The target is a volume per atom of 13.71 Å³ for SrW2O6 (C2/m), within 0.01 Å³, and the setting to be found is the biaxial strain in the (001) plane. All runs use PBEsol in the unnamed code. Runs are possible at -1.5, -1, -0.5 and 0 % and at no other setting.

The first run, at -1.5 %, gives 13.63 Å³.

The value so far is too low. Since stretching a crystal usually gives it more volume, the next run moves to -0.5 %, which gives 13.78 Å³.

Drawing a straight line through the last two results gives about -0.97 % for the target. The closest setting that can be run is -1 %. It gives 13.71 Å³.

That is within the accepted range of the target, so the search finishes here.